I sought the biaxial strain in the (001) plane at which the mean nearest-neighbour distance of InSb (I-4m2) comes to 3.0223 Å with a tolerance of 0.0030 Å, running PBEsol calculations in VASP at several settings. The available data are limited to the settings -1, -0.5, 0, +0.5 and +1 %.

The first run, at 0 %, gives 3.0102 Å. The search has so far produced a value that is too low. As stretching a crystal usually moves its atoms apart, the setting to try next is +1 %. Its result is 3.0367 Å. From the last two runs, a linear estimate puts the target at roughly +0.46 %. At +0.5 %, the nearest available setting, the result is 3.0235 Å. This meets the target of 3.0223 Å within the tolerance, which concludes the search.